# Finding the share of Cs replaced by Na that sets the mean nearest-neighbour distance of CsF (rock salt)

We ask at which share of Cs replaced by Na the mean nearest-neighbour distance of CsF (rock salt) reaches 2.94 Å, within 0.03 Å. PBEsol calculations in SIESTA answer this. Calculations are available only at 0, 25, 50, 75 and 100 %.

The first run, at 75 %, gives 2.63 Å. Too low so far. With one run, the way is unclear. We test 100 %, which gives 2.32 Å. A straight line through the last two points meets the target near 50 %. We take 50 %, the nearest setting, which gives 2.77 Å. A linear estimate from the last two runs gives about 31 %. We run at 25 %, the closest setting, and obtain 2.88 Å. The last two runs suggest, by a straight line, about 11 %. The closest setting we can use is 0 %. It yields 2.96 Å. This is within the tolerance of the target, so the search stops.

The table below lists all runs in the order in which they were made.

```
share replaced (%)  mean nearest-neighbour distance (Å)
75                                                 2.63
100                                                2.32
50                                                 2.77
25                                                 2.88
0                                                  2.96
```